We search for the pressure that brings the volume per atom of BaCaSeO (P4/mmm) to 24.257 Å³ ± 0.090 Å³. All runs use PBE in VASP 6.6.1. The choice of setting is limited to 0, 1.5, 3 and 4.5 GPa.

A first calculation at 0 GPa yields 25.562 Å³. So far the value is too high. We know that pressure lowers the volume per atom. The search therefore moves to 3 GPa and obtains 24.215 Å³. This value is within the tolerance of the target. The search took two runs in total.